### Finding the shear strain between [11-20] and [1-100] that gives Ru (hcp) the wanted mean nearest-neighbour distance

For Ru (hcp), we search for the shear strain between [11-20] and [1-100] that gives a mean nearest-neighbour distance of 2.619 Å, within 0.003 Å. Each run uses PBEsol in Quantum ESPRESSO 7.5. The workflow accepts only 0, +2.25, +4.5 and +6.75 % as settings, so the answer has to come from this list.

We begin with 0 %, which gives 2.631 Å. We begin at the edge of the range and get a value that is too high. This leaves one direction open, so we continue with +2.25 % and obtain 2.629 Å. We keep going the same way and try +6.75 %, which gives 2.611 Å. A straight line through the last two runs reaches the target at about +4.7 %. The nearest available setting is +4.5 %, which gives 2.625 Å. No setting reaches 2.619 Å within the tolerance. The target lies between the results for +4.5 % and +6.75 %, but neither comes close enough. The closest is +4.5 %, with 2.625 Å. A straight line between the two results reaches 2.619 Å at about +5.5 %.